**Searching crystals that contain titanium for a given shear modulus**

One of 9 crystals that contain titanium is to be found whose shear modulus is 20.15 GPa, to within 1.00 GPa. PBEsol calculations in VASP 6.6.1 treat one candidate at a time. From earlier calculations, the candidates have the following formation energies:

```
candidate    structure  formation energy (eV/atom)
Ti2Pt2SiGe         R3m                      -0.943
TiMoN2O2          C2/m                      -1.625
TiO2              Pbcn                      -3.151
Ti3Ru             Cmcm                      -0.364
HfTiSi          P4/nmm                      -0.789
NaScTi2O6        Fm-3m                      -2.789
Ti3Ag       Cu3Au type                       0.069
TiNbRu2        Heusler                      -0.461
Hf2TiC3           Immm                      -0.949
```

Guide: among crystals that contain titanium, earlier results link a higher formation energy with a lower shear modulus in most cases.

Ti3Ru is calculated first and gives 60.46 GPa.

Since the value is too high, the next candidate has a higher formation energy: Ti3Ag, with 0.069 eV/atom. Result: 19.80 GPa.

This matches the target of 20.15 GPa, so this crystal is the one sought. The search ends after two runs.